The aim is to find, among 9 crystals of space group Fd-3m that contain nitrogen, a crystal whose volume per atom is 8.000 Å³ to within 0.500 Å³. Candidates are calculated one after another using r2SCAN in VASP. Known values of mean atomic mass for the candidates are listed in the following table.

```
candidate  mean atomic mass (u)
Ge3N4                     39.13
Hf3N4                     84.50
Zr3N4                     47.10
Sn3N4                     58.88
Nb2CN                     52.96
ZrNbN2                    53.04
WN2                       70.62
La2AsN                    91.69
Si3N4                     20.04
```

Earlier results for crystals of space group Fd-3m that contain nitrogen show that those with a higher mean atomic mass mostly also have a larger volume per atom. This relation guides the choice of the next candidate.

The search starts with WN2, and the result is 25.769 Å³.

Since the value exceeds the target, the next candidate has a lower mean atomic mass. This is Si3N4 (20.04 u), which yields 8.252 Å³.

This candidate satisfies the target within the tolerance, which completes the search after two runs.